Target: a volume per atom of 11.445 Å³ for HfTiO4 (I4_1md), within 0.020 Å³. Setting varied: biaxial strain in the (001) plane. Method: PBEsol in VASP 6.6.1. Values are available at 0, +0.75, +1.5 and +2.25 %. Other settings have no entries.

The search begins at 0 %, with a result of 11.346 Å³. The last value was too low. It is known that stretching a crystal usually gives it more volume. The next run therefore uses +1.5 %, and the result is 11.579 Å³. Drawing a straight line through the last two results puts the target near +0.64 %. The closest setting we can use is +0.75 %. The result is 11.457 Å³. This is close enough to 11.445 Å³. The search is complete.